The question is which biaxial strain in the (100) plane gives V2FeRu (P4/mmm) a maximum atomic spin moment of 1.41 μB, to within 0.01 μB, and it is answered by PBE calculations in Quantum ESPRESSO 7.5. Before these calculations, the structures were relaxed with PBEsol, which is not the method used for the values themselves. Here the available settings are -1.6, -0.8, 0, +0.8 and +1.6 %, and results exist for no others.

We begin at 0 % and obtain 1.37 μB. The result falls short of the target, and one run cannot tell us which way to go. A second run at −0.8 % gives 1.34 μB. Taking the last two runs as points on a straight line puts the target at roughly +1.07 %. Running at +0.8 %, as near to that as the settings allow, gives 1.41 μB. Since this lies within the tolerance of the target value, we stop here, having made three runs in total.